Which pressure brings the maximum zone-centre phonon frequency without LO shift of ZrHfO4 (P-4m2) to 652.3 cm⁻¹, give or take 0.9 cm⁻¹? The answer comes from PET-OMat-S calculations in UPET 0.3.1. At present, the runs are limited to 0, 2, 4 and 6 GPa.

First, at 0 GPa: 639.9 cm⁻¹. Starting from an end of the range produced a value that was too low, so all remaining candidates lie on one side. Next in line is 2 GPa, with a result of 646.6 cm⁻¹. A straight line through the last two runs reaches the target at about 3.7 GPa. The nearest available setting is 4 GPa, which gives 652.7 cm⁻¹. With the target of 652.3 cm⁻¹ met within the tolerance, the search ends.